The aim is to find the share of S replaced by O at which the mean nearest-neighbour distance of AlAgS2 (I-42d) reaches 2.1008 Å, within 0.0200 Å. Calculations with PBEsol in VASP are used to answer this. The choice is limited to 0, 25, 75 and 100 %, because runs were possible only at these settings.

We start at 100 %, which gives 1.9155 Å. With the first run at the limit of the range and its value too low, only the settings on the far side were left to try. 75 % came next and gave 1.9836 Å. A linear estimate from the last two runs puts the target at about 32 %, so the next run is at 25 %, the nearest setting available. It gives 2.1018 Å. The result lies close enough to 2.1008 Å to count as a match, and the search stopped here.